The question is which of 10 crystals with the cubic Laves structure has an elastic constant C12 of 92 GPa, within 5 GPa. The elastic constant C12 is calculated for one candidate at a time with PET-OMat-S in UPET. For each candidate, the volume per atom has already been calculated. The values are as follows.

```
candidate  volume per atom (Å³)
CaAl2                     21.47
HfAl2                     17.33
BaAl2                     25.95
ScFe2                     14.02
TaNb2                     18.90
SrLi2                     32.28
SrAl2                     23.68
ScCo2                     13.61
MnCo2                     12.29
Cu2Ag                     13.96
```

The choice of the next candidate is guided by earlier results for crystals with the cubic Laves structure, in which a larger volume per atom is mostly accompanied by a lower elastic constant C12.

The search starts with MnCo2, for which the calculation gives 137 GPa. Because the result lies above the target, the choice falls on a crystal with a larger volume per atom, namely HfAl2 (17.33 Å³). The calculated value is 56 GPa. The straight line defined by the two most recent results reaches the target at a volume per atom near 15.09 Å³. Accordingly, ScFe2 is calculated next, its volume per atom of 14.02 Å³ being the closest among those left. The result is 50 GPa. Against the expected tendency, ScFe2 takes the result further from the target. The volume per atom evidently does not determine the outcome alone, and the search goes on. As the value is too low, a candidate with a smaller volume per atom is selected, namely ScCo2, with 13.61 Å³. Its result is 94 GPa. This satisfies the tolerance, so the crystal is the one sought. The search required four runs in total.